The target is a minimum direct gap of 1.745 eV, with a tolerance of 0.200 eV. There are 12 crystals of two elements to choose from. We calculate them one at a time, with rVV10 in the unnamed plane-wave code. Earlier calculations give the mean nearest-neighbour distance of each candidate. The table below lists these values.

```
candidate         mean nearest-neighbour distance (Å)
GaSe (P6_3mc)                                   2.496
HfS2 (CdI2 type)                                2.569
Te2C (Pbcn)                                     1.930
Bi2Te3 (R-3m)                                   3.161
AlSe (P6_3mc)                                   2.486
CF4 (C2/c)                                      1.345
Se2C (R-3c)                                     1.714
BN (P6_3/mmc)                                   1.453
Te2C (Pa-3)                                     1.930
MoTe2 (P6_3/mmc)                                2.765
GeSe (Pnma)                                     2.616
Te2C (R-3c)                                     1.930
```

The mean nearest-neighbour distance is a good guide here. For crystals of two elements, earlier results show that a larger mean nearest-neighbour distance mostly means a smaller minimum direct gap. We choose candidates with this in mind. The first candidate is MoTe2. Its minimum direct gap comes out as 0.935 eV. This result is too low. So we pick a crystal with a smaller mean nearest-neighbour distance. We choose HfS2, whose mean nearest-neighbour distance is 2.569 Å. It gives 1.829 eV. Here we have found the crystal we were looking for. No more candidates need checking.